Consider Si3Sn3N8 (Pm). Calculations with WC in Quantum ESPRESSO 7.5 are used to find the share of Sn replaced by Ge at which its band gap equals 2.5 eV, to within 0.1 eV. Before these calculations, the structures were relaxed with r2SCAN, a different method. The setting cannot be varied freely here, because results can be obtained at 0, 33.3, 66.7 and 100 % and at no other values.

Starting at 33.3 %, we find 1.9 eV. This is too low, and a single run does not tell us which way to go, so we make a second run at 0 %. It gives 1.5 eV. That step made things worse, so the next setting, 66.7 %, lies on the other side. It gives 2.5 eV. The result lies within the tolerance, and the search for 2.5 eV is complete after three runs.